Task: which of 15 crystals that contain sulfur has a band gap of 1.554 eV, within 0.100 eV? We calculate the band gap with GLLB-SC in GPAW 26.7.0, one candidate at a time. Before these calculations, the structures were relaxed with a different method, PBEsol. Below is the mean atomic mass of each candidate. These values are already known.

| candidate | structure | mean atomic mass (u) |
|---|---|---|
| HgPb4SeS4 | Cm | 123.7 |
| ZrHfS4 | P2_1/c | 66.3 |
| Cu2GeS3 | Cc | 49.3 |
| BaSeS | Cc | 82.8 |
| Zn3HgSeS3 | P3m1 | 71.5 |
| Mg2SeS | Cm | 39.9 |
| LiNbS3 | R-3 | 39.2 |
| Cd4TeSeS2 | I-42m | 90.0 |
| AgBiS2 | R-3m | 95.2 |
| Tl3AsSe2S | Cm | 125.4 |
| MgZnCd2Te2S2 | P1 | 79.2 |
| NaBS2 | P2_1/c | 24.5 |
| SiSnSe2S2 | C2 | 61.5 |
| TaCu3S4 | P-43m | 62.5 |
| In2S3 | Cc | 65.2 |

Which candidate comes next? For crystals that contain sulfur, earlier results help. A higher mean atomic mass there mostly means a smaller band gap.

We start with SiSnSe2S2. Its band gap comes out as 2.975 eV.

This is too high. So we pick a crystal with a higher mean atomic mass: AgBiS2, with 95.2 u. It gives 1.278 eV.

The linear estimate for the mean atomic mass is about 89.7 u. No crystal left matches it exactly. Cd4TeSeS2 comes closest with 90.0 u and gives 1.599 eV.

This is the crystal we were looking for.